Determination of the strain along [0001] under uniaxial stress at which Cr3Mo3Si2 (R32) attains a specified mean nearest-neighbour distance

The question considered is which strain along [0001] under uniaxial stress brings the mean nearest-neighbour distance of Cr3Mo3Si2 (R32) to 2.4316 Å, with a tolerance of 0.0007 Å. It is answered by PBE calculations in Quantum ESPRESSO. Results exist for the settings -3, -1.5, 0, +1.5 and +3 % only. Intermediate settings were not computed.

At +1.5 %, the initial calculation yields 2.4298 Å. As stretching a crystal usually moves its atoms apart, and the value obtained so far was too low, the search continued with +3 %. The result was 2.4335 Å. Between the adjacent settings +1.5 % and +3 % the result passes 2.4316 Å, but neither setting gives a value within the tolerance. The best available is +1.5 %, which gives 2.4298 Å. Interpolating linearly between the two suggests that the target would be reached near +2.2 %.